For BP (zinc blende), we want to find the strain along [111] under uniaxial stress at which the band gap comes to 1.00 eV, within 0.03 eV. We answer this with calculations using LDA in ABINIT. We cannot choose any setting we like here. The only ones we can run are -4.5, -3, -1.5 and 0 %.

The search starts at 0 %, where the result is 1.16 eV. A value that is too high at an extreme setting narrows the search a good deal: only the settings on one side are left. Following this, we move on to -1.5 %. The calculation gives 1.02 eV. This is close enough to the target of 1.00 eV, so the search ends after two runs.